# Which of the single layers has the wanted ionisation energy

Calculations in GPAW with rSCAN give the ionisation energy of one candidate at a time. The search covers 10 single layers. The target is 7.64 eV, within 0.08 eV.

Below is the band gap of each candidate, taken from earlier calculations.

```
candidate,band gap (eV)
AlBAs2,1.76
SnSe,1.50
AlBP2,1.87
WMoS4,1.76
GaSe,2.43
CdH2O2,2.86
AlBSb2,0.95
CdBr2,3.92
MgI2,4.26
Bi2Te3,1.21
```

The choice is guided by earlier results. In single layers, a larger band gap mostly comes with a higher ionisation energy. The first candidate is Bi2Te3. Its ionisation energy comes out at 5.68 eV. The value is below the target. Next is CdBr2, with a larger band gap of 3.92 eV. It gives 7.67 eV. That is close enough to 7.64 eV. The search ends after two runs.